The search covered 14 crystals that contain antimony, and the aim was a band gap of 1.56 eV, within 0.09 eV. The band gap was obtained for each candidate in turn with HSE06@PBE in GPAW. Before these calculations, the structures had been relaxed with a different method, PBE+D3(BJ).

For every candidate, the mean atomic mass had been known beforehand. The values are given below.

```
candidate       structure  mean atomic mass (u)
Bi5SbTe5Se4            Cm                141.37
InBi2SbTe4S2           Pm                122.91
HgSbS3                P-1                 83.71
Ga2SbBr                Cm                 85.28
BiSbI                  Cm                152.55
Bi3SbTe6               Cm                151.43
LiSbO2               P3m1                 40.17
BiSbS3               Pnma                 85.38
GaB5Sb3N3              C2                 44.26
SbOF               P2_1/c                 52.25
Ca4SbI5            I4/mmm                 91.66
Bi4Sb4Te3Se3S6         Pm                106.75
In2Sb2Te3Se3           Cm                109.29
Bi4Sb4Te6SeS5          Pm                116.39
```

In choosing among the candidates, use was made of earlier results for crystals that contain antimony: those with a higher mean atomic mass had mostly shown a smaller band gap. The search began with Bi5SbTe5Se4, which gave 0.35 eV. The value lay below the target. The next candidate therefore had a lower mean atomic mass: Bi4Sb4Te3Se3S6, with 106.75 u, which gave 0.55 eV. As the value was below the target, HgSbS3 was calculated next, having a lower mean atomic mass, 83.71 u. It gave 1.56 eV. This crystal was therefore the one sought, and the search ended after three runs.